B1WC calculations in VASP, done one candidate at a time, are used to find which of 8 crystals of three elements has a minimum direct gap within 0.10 eV of 1.06 eV. Each candidate is listed with its mean atomic mass, which is known beforehand.

| candidate | mean atomic mass (u) |
|---|---|
| ScCuSe2 (I-42d) | 66.6 |
| TiZnN2 (P3m1) | 35.3 |
| AlCuS2 (Pmn2_1) | 38.7 |
| MgHgTe2 (P3m1) | 120.0 |
| AlAgO2 (R-3m) | 41.7 |
| HfZnN2 (P3m1) | 68.0 |
| ZrZnN2 (P3m1) | 46.2 |
| HgZnTe2 (P3m1) | 130.3 |

Among crystals of three elements, a higher mean atomic mass has mostly gone with a smaller minimum direct gap in earlier results. This guides which candidate to try next.

First, ZrZnN2 is calculated, with a result of 3.94 eV. Because the last result is too high, the next choice is HgZnTe2, a crystal with a higher mean atomic mass (130.3 u). It gives 0.93 eV. We next take MgHgTe2, whose mean atomic mass of 120.0 u is closest to the linear estimate of 126.7 u from the last two results. It gives 1.08 eV. This matches the target of 1.06 eV within the tolerance, so this crystal is the one we were looking for, found after three runs.